At which biaxial strain in the (0001) plane does the elastic constant C11 of SnS2 (CdI2 type) reach 137.56 GPa, within 0.90 GPa? Calculations with PBE+D3(BJ) in Quantum ESPRESSO 7.5 are used to find it. Only the settings -1.5, -1, -0.5 and 0 % are available for runs.

The first run, at -0.5 %, gives 130.55 GPa. This is below the target. One run does not show which way to go, so a second run is made at -1 %. It gives 134.94 GPa. From the last two runs, a linear estimate gives roughly -1.30 %. The closest setting that can be used is -1.5 %. It yields 139.36 GPa. No setting meets the tolerance. -1.5 % and -1 % are neighbours and bracket the target of 137.56 GPa, but neither result is close enough. The closest is -1.5 %, with 139.36 GPa. Linear interpolation between the two reaches 137.56 GPa at about -1.30 %.

The table lists every run above in the order of execution.

| strain (%) | C11 (GPa) |
|---|---|
| -0.5 | 130.55 |
| -1 | 134.94 |
| -1.5 | 139.36 |